Searching among crystals of space group P3m1 that contain carbon for a given elastic constant C13

The task is to find, among 12 crystals of space group P3m1 that contain carbon, a crystal with an elastic constant C13 of 67 GPa, to within 6 GPa. Each candidate is calculated separately with MACE-MPA-0 in MACE 0.3.16. Earlier calculations provide a useful starting point. The table lists the formation energy of every candidate.

| candidate | formation energy (eV/atom) |
|---|---|
| HfCr5CN5 | -0.49 |
| NbSi4C5 | -0.14 |
| NbVC | -0.47 |
| TiTa2SiC4 | -0.09 |
| NbRuCN | -0.13 |
| Si7SnC8 | -0.09 |
| Nb4MoCN4 | -0.74 |
| TaNbVC3 | -0.50 |
| HfSi3Ge2C2 | 0.03 |
| ZrWC2 | -0.01 |
| Si4GeC | 0.28 |
| Ti5NbC3N3 | -1.27 |

Earlier results for crystals of space group P3m1 that contain carbon show that those with a higher formation energy mostly have a lower elastic constant C13. We use this to guide the choice.

1. First in line is HfSi3Ge2C2. The calculated elastic constant C13 is 80 GPa.
2. We are above the target, so the next crystal should have a higher formation energy. Si4GeC fits, with 0.28 eV/atom, and gives 65 GPa.

We are now within the tolerance, so this is the crystal the search was meant to find.